### Search over thickness of a film with (111) faces for the target density of states near the Fermi level of Ni (fcc)

Runs with PBE in GPAW determine at which thickness of a film with (111) faces the density of states near the Fermi level of Ni (fcc) equals 1.752 states/eV per atom, within 0.007 states/eV per atom. We can run calculations only at 4.1, 8.1, 12.2 and 16.3 Å.

The search begins at 16.3 Å, with a result of 1.726 states/eV per atom.

The first run uses a setting at the end of the available range and gives a value that is too low. Only settings on one side remain, so the next run uses 12.2 Å, which gives 1.752 states/eV per atom.

The result matches the target of 1.752 states/eV per atom within the tolerance, and the search stops after two runs.